### Step by step: reaching a chosen volume per atom in Ba2ZrPbO6 (Fm-3m) by changing the strain along [111] under uniaxial stress

At which strain along [111] under uniaxial stress does the volume per atom of Ba2ZrPbO6 (Fm-3m) reach 15.317 Å³, within 0.007 Å³? We answer this with calculations using PET-MAD-S 1.6 in UPET. Runs are available at -1, -0.5, 0, +0.5 and +1 % and at no other settings.

A first calculation at -1 % yields 15.261 Å³. The result is too low, and stretching a crystal usually gives it more volume. Following that, we choose 0 % for the next run and obtain 15.334 Å³.

The target lies between the results at -1 % and 0 %, so we try -0.5 %, which lies between them. It gives 15.297 Å³. The search ends without a match. The settings -0.5 % and 0 % sit next to each other, and the target of 15.317 Å³ falls between their results, yet both miss the tolerance. Of the two, 0 % comes closest with 15.334 Å³. If we draw a straight line between the two results, it meets the target at roughly -0.23 %.